This entry looks for the biaxial strain in the (001) plane at which SiGeO4 (Cmmm) has a volume per atom of 8.69 Å³, within 0.02 Å³. The runs use rigid-ion Morse in LAMMPS 22 Jul 2025. Calculations can be run at -1.5, -0.75, 0, +0.75 and +1.5 % and at no other settings.

The first run, at 0 %, gives 8.87 Å³. So far the result is too high. Since stretching a crystal usually gives it more volume, the search moves to -0.75 %. The value there is 8.78 Å³. A linear estimate from the last two runs puts the target near -1.50 %. The run is made at -1.5 %, the closest available setting. The result is 8.70 Å³. This is within the tolerance of the target. The search ends.